At which strain along [001] under uniaxial stress does the uniaxial stress of BaSnO3 (cubic perovskite) reach 1.957 GPa, within 0.200 GPa? I answer this question with rigid-ion Morse calculations in LAMMPS. I can only run the calculation at the following settings: -1, -0.5, +0.5 and +1 %.

My first run is at -0.5 %. The result is -1.101 GPa. My result is too low at this point. Since more stretching needs more tensile stress, the next setting should be +1 %. It gives 2.049 GPa. This is within the tolerance, so the search ends here. To hit 1.957 GPa exactly, interpolation between the runs points to about +0.956 %.